### FeNi3 (Cu3Au type): adjusting share of Ni replaced by Pt to reach a chosen density of states near the Fermi level

This search fixes the share of Ni replaced by Pt for which FeNi3 (Cu3Au type) reaches a density of states near the Fermi level of 0.94 states/eV per atom, give or take 0.01 states/eV per atom. Calculations: BLYP, SIESTA 5.4.2. Before these calculations, another method, PBEsol, relaxes the crystal structures. We can run the calculations only at 0, 33.3, 66.7, 83.3 and 100 %.

At 0 % the calculation returns 0.83 states/eV per atom. Since the first run already uses an extreme setting and its value is too low, the search can only move one way. 33.3 % is next and gives 0.90 states/eV per atom. Drawing a straight line through the last two points puts the target near 52 %. At 66.7 %, the nearest option, we obtain 0.94 states/eV per atom. The value is close enough to 0.94 states/eV per atom, so the search closes after three runs.